At which biaxial strain in the (001) plane does Cu2Sb (P4/nmm) reach a density of 8.607 g/cm³, within 0.010 g/cm³? I worked this out with r2SCAN calculations in the unnamed plane-wave code. For the setting itself, the options are limited to -1.5, -0.75, 0, +0.75 and +1.5 %.

At 0 %, the first result was 8.530 g/cm³. With the current value too low, and given that stretching a crystal usually lowers its density, the sensible next step was -0.75 %. It produced 8.602 g/cm³. With that, the target of 8.607 g/cm³ is met within the tolerance, and the search is done.